# Band gap as a criterion for choosing among crystals that contain barium

Among 13 crystals that contain barium, one is sought whose band gap equals 0.533 eV to within 0.100 eV. Candidates are calculated in turn with RPBE, using SIESTA. These calculations start from structures that had been relaxed with PBE.

As a guide, the table below gives the mean atomic mass, which is known for every candidate:

<table>
<tr><th>candidate</th><th>mean atomic mass (u)</th></tr>
<tr><td>Ba2ZrTiO6 (P4/mmm)</td><td>51.0</td></tr>
<tr><td>Ba2ScNbO6 (Amm2)</td><td>50.9</td></tr>
<tr><td>BaSrIn4Sb4 (P-3m1)</td><td>117.1</td></tr>
<tr><td>BaRh2B2 (I4/mmm)</td><td>73.0</td></tr>
<tr><td>BaSrRu2O6 (P4/mmm)</td><td>52.3</td></tr>
<tr><td>BaFe4Sb12 (Im-3)</td><td>107.2</td></tr>
<tr><td>BaFeHgAs2 (I-4m2)</td><td>108.7</td></tr>
<tr><td>BaHfAl2O6 (Imm2)</td><td>46.6</td></tr>
<tr><td>BaCdSbF (P4/nmm)</td><td>97.6</td></tr>
<tr><td>Ba2HfTiO6 (Pmm2)</td><td>59.7</td></tr>
<tr><td>BaCaZr2O6 (P4/mmm)</td><td>45.6</td></tr>
<tr><td>Ba3TiNb2O9 (P-3m1)</td><td>52.6</td></tr>
<tr><td>BaTiAl2O6 (R32)</td><td>33.5</td></tr>
</table>

Earlier results for crystals that contain barium show that those with a higher mean atomic mass mostly have a smaller band gap. This guides the choice of candidates. The search begins with BaSrIn4Sb4. Its band gap is calculated to be 0.000 eV. A lower mean atomic mass is called for, as the last value was too low. For BaFe4Sb12, with a mean atomic mass of 107.2 u, the calculation gives 0.000 eV. This is too low, so a crystal with a lower mean atomic mass is taken next: BaCdSbF, whose mean atomic mass is 97.6 u. It gives 0.486 eV. This crystal is the one sought, and the search concludes after three runs.